## Screening crystals that contain niobium for a wanted density

Using TM in VASP 6.6.1, we calculate the density of 9 crystals that contain niobium one by one until one comes within 0.3 g/cm³ of 7.0 g/cm³.

For each candidate the mean atomic mass is already available:

```
candidate    structure  mean atomic mass (u)
LaLuNb2S8          I-4                    63
NbAuN2            R-3m                    79
NbPtMo2         P4/mmm                   120
Ti7NbC4            R3m                    40
NbCuN2            R-3m                    46
NbCo2Ir        Heusler                   101
NbCo2      cubic Laves                    70
NbAgN2            R-3m                    57
KNbO3             P4mm                    36
```

The choice is guided by a trend seen in earlier results for crystals that contain niobium: the ones with a higher mean atomic mass mostly have a higher density. Our first calculation is for NbPtMo2. The result is 12.6 g/cm³. To bring the value down, we choose a crystal with a lower mean atomic mass, namely NbCo2 (70 u). The result is 9.5 g/cm³. That is too high, so we pick a crystal with a lower mean atomic mass next: NbCuN2, whose mean atomic mass is 46 u. It gives 6.2 g/cm³. A straight line through the last two results puts the target at a mean atomic mass of about 52 u. Of the candidates left, NbAgN2 comes nearest (57 u), and it gives 7.1 g/cm³. So this crystal matches within the tolerance, and the search stops here.